Choice of pressure for a target volume per atom in CaTiO3 (cubic perovskite)

At what pressure does CaTiO3 (cubic perovskite) have a volume per atom of 11.233 Å³, to within 0.020 Å³? I find out with calculations in UPET, using PET-OMAD-S. Calculations can be done at 0, 1.5, 3 and 6 GPa and at no other settings.

I start at 0 GPa and obtain 11.322 Å³. The value so far is too high. Since pressure lowers the volume per atom, I move to 1.5 GPa, which gives 11.231 Å³. With this value inside the tolerance, the search is complete after two runs. The runs, interpolated, place the exact value 11.233 Å³ near 1.47 GPa.